### Finding the biaxial strain in the (001) plane that gives KCl (rock salt) a wanted mean nearest-neighbour distance

Calculations with PBE in GPAW are used to determine the biaxial strain in the (001) plane at which the mean nearest-neighbour distance of KCl (rock salt) comes to 3.14 Å, within a tolerance of 0.01 Å. Runs can be made at -3.6, -2.4, -1.2 and 0 %, but not at values in between or beyond these.

Starting at -2.4 %, we obtain 3.10 Å. The result up to this point is too low. It is known that stretching a crystal usually moves its atoms apart, so the setting has to be shifted accordingly, and with -1.2 % the calculation gives 3.14 Å. This meets the target of 3.14 Å within the tolerance, and so the search is finished.